We need the biaxial strain in the (001) plane that brings the volume per atom of ZrTiPb2O6 (P4mm) to 13.427 Å³, within 0.010 Å³. Runs are made with PBEsol in VASP. Runs are possible at -1.2, 0, +1.2 and +2.4 % only.

The first run is at -1.2 %. It gives 13.398 Å³. The last result was too low. The next step follows because stretching a crystal usually gives it more volume. It is +1.2 %, which gives 13.509 Å³. The results at -1.2 % and +1.2 % bracket the target. We run at 0 %. Result: 13.422 Å³. The target was 13.427 Å³. This result is within the tolerance, so the search stops.